Calculations with HSE06 in the unnamed plane-wave code are used to find out at which biaxial strain in the (100) plane the minimum direct gap of CuSbS2 (Pnma) equals 1.354 eV, to within 0.020 eV. The crystal structures used here were relaxed beforehand with r2SCAN. The set of settings for which runs can be carried out is fixed to -2.4, -1.2, 0, +1.2 and +2.4 %.

The starting point is +1.2 %, and the result there is 1.480 eV.

The value so far is too high, but one run gives no direction. A second run at -1.2 % gives 1.718 eV.

A linear estimate from the last two results places the target near +2.5 %. The next run is therefore at +2.4 %, the closest setting available, and it gives 1.341 eV.

This result is within the tolerance, so the search ends here.